This search covers 13 crystals that contain antimony. The target is a transverse speed of sound of 4.5 km/s, within 0.1 km/s, and each candidate gets its own PET-OMAD-S run in UPET 0.3.1. For all candidates, the mean atomic mass is known in advance:

| candidate | structure | mean atomic mass (u) |
|---|---|---|
| Al2GaSb3 | P3m1 | 81.5 |
| TaNb3Ru4Sb4 | P-43m | 112.6 |
| AlGaIn3Sb5 | Pm | 105.0 |
| AlIn2Sb3 | Imm2 | 103.7 |
| Hg2BiSbAs2 | Pc | 147.0 |
| B5Sb2P3 | R3m | 39.0 |
| Al4Sb3P | Pmm2 | 63.0 |
| Al2InBSb2As2 | Amm2 | 71.6 |
| Al4SbAs3 | I-42m | 56.8 |
| Ca2Mg4Bi3Sb | P3m1 | 92.6 |
| In2SbP3 | P-6m2 | 74.1 |
| BaCaPd4Sb4 | I4/mmm | 109.0 |
| Al2In2SbAs2P | C2 | 73.3 |

Earlier results show a trend for crystals that contain antimony. A higher mean atomic mass usually comes with a lower transverse speed of sound. We choose candidates with this in mind.

For Al2InBSb2As2, the first candidate, the transverse speed of sound is 2.5 km/s.

The value is below the target. We move to a lower mean atomic mass and try B5Sb2P3 (39.0 u), which gives 4.5 km/s.

This is the crystal we wanted. We stop here.